Sought: a crystal among 11 crystals of space group Pmm2 whose volume per atom is 22.5 Å³, within 0.6 Å³. The volume per atom is obtained with PBEsol in VASP 6.6.1, for one candidate at a time. Known values of the mean atomic mass for the candidates are given in the following table.

| candidate | mean atomic mass (u) |
|---|---|
| SrZr2PbO6 | 57.33 |
| In2Ni3Cu3Sb2 | 83.99 |
| GaC2N | 26.94 |
| Nb2NiPt | 109.90 |
| VCrN2 | 32.74 |
| ZnAg7 | 102.56 |
| YScAl2N4 | 30.48 |
| MgZr2PbS6 | 60.63 |
| Co6NiPd | 64.84 |
| LaTi2BiO6 | 53.96 |
| Cu3Sn2Bi3 | 131.87 |

Among crystals of space group Pmm2, a higher mean atomic mass has mostly been found together with a larger volume per atom in earlier results, and the selection was guided accordingly. Nb2NiPt is calculated first. A volume per atom of 15.0 Å³ is obtained. Since the value is too low, a candidate with a higher mean atomic mass is chosen. Cu3Sn2Bi3 (131.87 u) gives 22.7 Å³. Cu3Sn2Bi3 gives 22.7 Å³ and thus meets the target of 22.5 Å³, after two runs in total.